# A crystal with the chosen Debye temperature among crystals of three elements

This entry searches 8 crystals of three elements for one with a Debye temperature of 272.77 K, allowing 10.00 K. I calculate candidates in turn with SevenNet-l3i5+D3(BJ), using SevenNet 0.13.0.

Earlier calculations provide the mean nearest-neighbour distance for all candidates, listed here.

```
candidate        mean nearest-neighbour distance (Å)
SrSnO2 (P2_1/c)                               2.2203
YGaO3 (R32)                                   2.0771
GePbO4 (Cmmm)                                 1.9559
YInN2 (C2/m)                                  2.3141
La5ScO9 (R3)                                  2.2693
HfGeO4 (Cmmm)                                 1.9447
NaSbSe2 (R-3m)                                2.9000
Sc5Al3N8 (R-3m)                               2.1309
```

For crystals of three elements, earlier results suggest that a larger mean nearest-neighbour distance mostly goes with a lower Debye temperature, and the choice of candidates follows this.

1. The first candidate is GePbO4, and its Debye temperature comes out as 424.40 K.
2. That is too high, so the next candidate should have a larger mean nearest-neighbour distance: SrSnO2, with 2.2203 Å. It gives 279.02 K.

The search is complete after two runs, since this crystal is the one that was looked for.